Which of 11 crystals of three elements has a mean nearest-neighbour distance of 2.47 Å, within 0.01 Å? The mean nearest-neighbour distance is calculated with rSCAN in VASP, one candidate at a time. For all candidates, the mean atomic mass is known in advance:

| candidate | mean atomic mass (u) |
|---|---|
| B2SbAs (P3m1) | 54.58 |
| Zr2NbO6 (P-3m1) | 41.26 |
| NaCdO2 (P4/mmm) | 41.85 |
| NdAu2Sn2 (I4/mmm) | 155.12 |
| HfCo2Si2 (I4/mmm) | 70.51 |
| LiCoO2 (P6_3mc) | 24.47 |
| HfPbO3 (cubic perovskite) | 86.74 |
| HfNF (half-Heusler) | 70.50 |
| Al2CoCu (P-6m2) | 44.11 |
| SiGe5Sn2 (P3m1) | 78.58 |
| PtWGe (P-62m) | 150.52 |

Guide for the search: in earlier results for crystals of three elements, a higher mean atomic mass mostly came with a larger mean nearest-neighbour distance.

The calculation for HfCo2Si2, the first candidate, gives 2.35 Å.

The value falls short of the target. A crystal with a higher mean atomic mass is next, HfPbO3 with 86.74 u, and it gives 2.23 Å.

The result for HfPbO3 moved away from the target, against the rule of thumb. So the mean atomic mass is not all that counts, and the search goes on. With the value too low, PtWGe follows, with a higher mean atomic mass of 150.52 u. It yields 2.47 Å.

That meets the tolerance. The search ends here after three runs.